**Selecting a candidate by band gap from films that contain lead**

This memo reports a search among 13 films that contain lead for one with a band gap of 2.92 eV, to within 0.09 eV. Candidates are calculated one after another with r2SCAN using VASP 6.6.1.

Below are the candidates with their mean nearest-neighbour distance, obtained in earlier calculations.

```json
[
  {"candidate": "Ca2PbO4(010)", "crystal structure": "Pbam", "film": "14.6 Å", "mean nearest-neighbour distance (Å)": 2.21},
  {"candidate": "Pb4TeSe2S(001)", "crystal structure": "C2/m", "film": "14.2 Å", "mean nearest-neighbour distance (Å)": 2.85},
  {"candidate": "Pb5SeS4(100)", "crystal structure": "C2/m", "film": "18.5 Å", "mean nearest-neighbour distance (Å)": 2.83},
  {"candidate": "Pb4Te2SeS(010)", "crystal structure": "C2/m", "film": "4.4 Å", "mean nearest-neighbour distance (Å)": 2.84},
  {"candidate": "PbSO3(010)", "crystal structure": "P2_1/m", "film": "8.1 Å", "mean nearest-neighbour distance (Å)": 1.73},
  {"candidate": "Mg3SnPb2Se6(010)", "crystal structure": "C2/m", "film": "12.4 Å", "mean nearest-neighbour distance (Å)": 2.68},
  {"candidate": "RhPb2(101)", "crystal structure": "I4/mcm", "film": "8.8 Å", "mean nearest-neighbour distance (Å)": 2.78},
  {"candidate": "BaPb3(0001)", "crystal structure": "R-3m", "film": "22.6 Å", "mean nearest-neighbour distance (Å)": 3.37},
  {"candidate": "Sn4PbTe4Se(100)", "crystal structure": "I4/mmm", "film": "6.6 Å", "mean nearest-neighbour distance (Å)": 2.95},
  {"candidate": "PbS(001)", "crystal structure": "rock salt", "film": "15.0 Å", "mean nearest-neighbour distance (Å)": 2.84},
  {"candidate": "Pb2SeS(11-20)", "crystal structure": "R-3m", "film": "4.3 Å", "mean nearest-neighbour distance (Å)": 2.74},
  {"candidate": "ZnPbS2(11-20)", "crystal structure": "R3m", "film": "3.9 Å", "mean nearest-neighbour distance (Å)": 2.36},
  {"candidate": "MgPbTeSe(11-20)", "crystal structure": "R3m", "film": "6.4 Å", "mean nearest-neighbour distance (Å)": 2.73}
]
```

Among films that contain lead, a larger mean nearest-neighbour distance has mostly gone with a smaller band gap in earlier results, and the search uses this as a guide.

1. A first calculation for BaPb3(0001) returns 0.00 eV.
2. Since the result falls short, Ca2PbO4(010) is chosen for its smaller mean nearest-neighbour distance of 2.21 Å. Result: 1.97 eV.
3. With the result too low, the search moves to PbSO3(010), whose mean nearest-neighbour distance is 1.73 Å, a smaller value. It yields 2.91 eV.

Since this crystal fits, the search stops after three runs.